## Search for the strain along [111] under uniaxial stress at which C (diamond) reaches a set volume per atom

I want to find the strain along [111] under uniaxial stress at which C (diamond) has a volume per atom of 5.701 Å³, within 0.010 Å³. For this, I run MACE-MPA-0 calculations in MACE. My calculations are restricted to the settings -2.4, -1.2, 0, +1.2 and +2.4 %, so I cannot evaluate any value in between.

I begin with a run at 0 % and obtain 5.725 Å³. The last run left the value too high. Given that stretching a crystal usually gives it more volume, the next setting should be -1.2 %. With it I get 5.660 Å³. No available setting meets the tolerance. The target of 5.701 Å³ lies between the results for -1.2 % and 0 %, which are neighbouring settings, but neither result is close enough. The closer of the two is 0 %, at 5.725 Å³. A straight line between the two results reaches 5.701 Å³ at about -0.4 %.